Ga2In2Te3Se (Fmm2): finding the biaxial strain in the (001) plane that gives a chosen mean nearest-neighbour distance

For Ga2In2Te3Se (Fmm2), the mean nearest-neighbour distance depends on the biaxial strain in the (001) plane. Runs with PET-OMAD-S+D3(BJ) in UPET 0.3.1 are used to find where it equals 2.702 Å, within 0.001 Å. Only the settings -2.25, -1.5, -0.75 and 0 % can be computed.

Starting at 0 %, we obtain 2.720 Å. The current value is too high. Since stretching a crystal usually moves its atoms apart, the setting should move accordingly. The next run uses -0.75 %. Its value is 2.711 Å. The last two runs define a straight line. It meets the target at roughly -1.50 %, so the next run is at -1.5 %. The value is 2.702 Å. This meets the target of 2.702 Å within the tolerance. The search stops after three runs.